**Finding the pressure that gives CaSnB2O6 (R-3) a chosen band gap**

At which pressure does the band gap of CaSnB2O6 (R-3) reach 4.449 eV, within 0.040 eV? This is answered by calculations with PBE in GPAW. The possible settings for a run are limited to 0, 4, 8, 12 and 16 GPa, so the answer has to be found among these values.

A first calculation at 0 GPa returns 3.788 eV. The starting setting was the most extreme one available, and the value it produced was too low. It follows that the answer must lie among the settings on one side only. The next step therefore takes 4 GPa, with the result 4.028 eV. A straight line through the last two runs reaches the target at about 11.0 GPa. The nearest available setting is 12 GPa, which gives 4.440 eV. That is within the tolerance, and no further run is needed.